Task: find the biaxial strain in the (001) plane that gave NbCu3Se4 (P-43m) an electronic permittivity of 8.457, to within 0.050. The calculations were done with PBEsol in VASP. Calculations were limited to the settings -4.5, -3, -1.5 and 0 %.

We began at 0 % and obtained 7.831.

With the first run at the end of the available range and its result too low, every remaining candidate lay on one side. We took −3 % next and obtained 8.434. With the result inside the tolerance around the target of 8.457, the search finished after two runs.